We look for the biaxial strain in the (0001) plane that brings the volume per atom of GaInSbAs (P3m1) to 28.98 Å³, within 0.08 Å³, using PBE calculations in VASP. Only the settings -3.6, -2.4, -1.2 and 0 % are available for runs.

The first run, at 0 %, gives 30.05 Å³. So far the value is too high, and stretching a crystal usually gives it more volume. Hence the next run uses -2.4 %. Result: 28.96 Å³.

The result is close enough to 28.98 Å³, and the search is complete after two runs. Interpolation between the runs puts exactly 28.98 Å³ at about -2.36 %.